The runs below seek the strain along [001] under uniaxial stress at which WSi2 (I4/mmm) has a density of 10.06 g/cm³, within 0.01 g/cm³. All of them were carried out with PBEsol in VASP. Because runs are possible only at -2, -1, 0, +1 and +2 %, any setting outside this list lies beyond what the data set can address.

The first run, at 0 %, gives 9.93 g/cm³.
The value so far was too low, and since stretching a crystal usually lowers its density, the search moved to -2 %, which gave 10.06 g/cm³.
This meets the target of 10.06 g/cm³ within the tolerance, and the search stopped after two runs in total.